The aim is to find the strain along [0001] under uniaxial stress at which the minimum direct gap of LiInO2 (R-3m) reaches 2.61 eV, within 0.01 eV. This is determined from PBE calculations in Quantum ESPRESSO. All structures had previously been relaxed with PBEsol. No runs can be made at settings other than -1.5, -0.75, 0, +0.75 and +1.5 %.

The first run, at 0 %, gives 2.58 eV. The result lies below the target. With only one run the trend is unknown, so -0.75 % is tried next and gives 2.61 eV. This run is within the tolerance. No further settings are tried.